We want to know at which pressure the lattice parameter a of Cd2TeSe (P3m1) comes to 4.264 Å, allowing 0.009 Å either way. PBEsol calculations in SIESTA 5.4.2 will tell us. The available runs cover 0, 2, 4 and 8 GPa, and no other settings.

Starting at 2 GPa, we obtain 4.399 Å. So far the value is too high. Since pressure usually shortens the lattice parameters, the next run uses 8 GPa, which gives 4.270 Å. We are within the tolerance now, so the search stops here after two runs.